**Crystals that contain molybdenum screened for a wanted Drude plasma energy**

We searched 11 crystals that contain molybdenum for one with a Drude plasma energy of 3.06 eV, within 0.09 eV. Each candidate was calculated in turn with r2SCAN in VASP.

Earlier calculations give the Fermi velocity of every candidate. These values are listed below.

```
candidate,mean Fermi velocity (×10⁵ m/s)
TiMoC (R3m),2.6
TaMoC2 (R3m),3.9
MoGeC2 (R3m),3.3
Ru2Mo (I4/mmm),4.4
MoSiC2 (R3m),3.2
WMoSiGe (Pmm2),4.3
Mo2SiC (Pmm2),4.0
WMoN2 (P3m1),3.7
TiMoC (P3m1),2.0
WMoSiN (Pmm2),3.9
Al2Mo (P6/mmm),4.0
```

Among crystals that contain molybdenum, a higher Fermi velocity mostly goes with a higher Drude plasma energy, according to earlier results. This trend guided the search.

Al2Mo was calculated first. It gives 5.03 eV.

The result exceeds the target. MoSiC2, with its lower Fermi velocity of 3.2 ×10⁵ m/s, gives 3.01 eV.

The result lies within the tolerance. This crystal is the one sought for a target of 3.06 eV, found after two runs.